Using PBE in the unnamed code, we went through 9 films that contain sodium one candidate at a time, looking for one with a surface energy of 0.258 J/m², within 0.020 J/m².

For reference, the table below lists the mean nearest-neighbour distance of each candidate, taken from earlier calculations.

```
candidate       crystal structure    film  mean nearest-neighbour distance (Å)
Na2CdSi(110)                F-43m   4.9 Å                                 2.80
Na3ScCl6(010)              P2_1/c  10.8 Å                                 2.55
Na3BiO4(100)                I-42m  10.5 Å                                 2.11
Na6BiSb(11-20)              P-6m2  13.6 Å                                 3.12
Na3LiI4(10-10)               R-3m   5.2 Å                                 2.96
NaBiS2(11-20)                R-3m  12.2 Å                                 2.68
NaCr2S4(110)                 P2/m   9.0 Å                                 2.38
Na6ZnSn2(010)                C2/m  11.0 Å                                 2.96
NaCuO2(010)                  C2/m   5.5 Å                                 1.93
```

Earlier results for films that contain sodium show that those with a larger mean nearest-neighbour distance mostly have a lower surface energy, and we use this to guide the choice among them.

First in line is NaBiS2(11-20). Its surface energy is 0.395 J/m². The value lies above the target, so we move to Na2CdSi(110), whose larger mean nearest-neighbour distance of 2.80 Å should help. It gives 0.244 J/m². The result falls within the tolerance, so this is the crystal the search was after.